## Selection by shear modulus among crystals of space group P3m1

Target for this search: a shear modulus of 8.25 GPa, within 2.00 GPa, among 11 crystals of space group P3m1. The candidates are calculated one by one with optB88-vdW in CP2K 2026.2.

The candidates and their mean nearest-neighbour distance, as obtained in earlier calculations, are as follows.

| candidate | mean nearest-neighbour distance (Å) |
|---|---|
| GeIBr | 2.94 |
| HgSiPN | 2.00 |
| AlInSbAs | 2.59 |
| TaVMo | 2.69 |
| Al3BAs2P2 | 2.27 |
| AlGaSbAs | 2.56 |
| MoSeS | 2.49 |
| Sn3Se5S | 2.76 |
| Zn3HgSeS3 | 2.41 |
| BaIBr | 3.32 |
| CdIBr | 2.91 |

In earlier work on crystals of space group P3m1, crystals with a larger mean nearest-neighbour distance have mostly shown a lower shear modulus. The next candidate is chosen with this in mind. The first calculation, for Zn3HgSeS3, yielded 22.78 GPa. Too high. Following the rule of thumb, TaVMo was chosen next for its larger mean nearest-neighbour distance of 2.69 Å, and it gave 63.52 GPa. The rule of thumb did not hold for TaVMo, whose result lies further from the target. The mean nearest-neighbour distance alone is not decisive, so the search proceeds. As the value is too high, the search moved to a larger mean nearest-neighbour distance, choosing GeIBr (2.94 Å). The calculation gave 9.97 GPa. The result matches the target of 8.25 GPa, so this is the crystal that was looked for. The search took three runs.